This search covers 11 crystals of two elements. The aim is a longitudinal speed of sound of 3.32 km/s, within 0.40 km/s, calculated with r2SCAN+D4 in VASP, one crystal after another.

We already have the mean atomic mass of each candidate, listed here:

| candidate | structure | mean atomic mass (u) |
|---|---|---|
| CaCd | CsCl type | 76.24 |
| BeTe | zinc blende | 68.31 |
| Ga2Au | antifluorite | 112.14 |
| BN | zinc blende | 12.41 |
| BeO | zinc blende | 12.51 |
| CaTl | CsCl type | 122.23 |
| AlP | zinc blende | 28.98 |
| LaSb | rock salt | 130.34 |
| GaP | zinc blende | 50.35 |
| Al2Au | antifluorite | 83.64 |
| InN | zinc blende | 64.41 |

The choice follows a trend from earlier results: in crystals of two elements, the mean atomic mass and longitudinal speed of sound mostly move in opposite directions, so a higher mean atomic mass points to a lower longitudinal speed of sound.

The calculation for InN, our first pick, gives 5.59 km/s. Above target, so a higher mean atomic mass is next: Al2Au (83.64 u) gives 4.87 km/s. A straight line through the last two results puts the target at a mean atomic mass of about 125.04 u. Of the candidates left, CaTl comes nearest (122.23 u) and gives 3.00 km/s. The result meets the target of 3.32 km/s, so this crystal is the answer.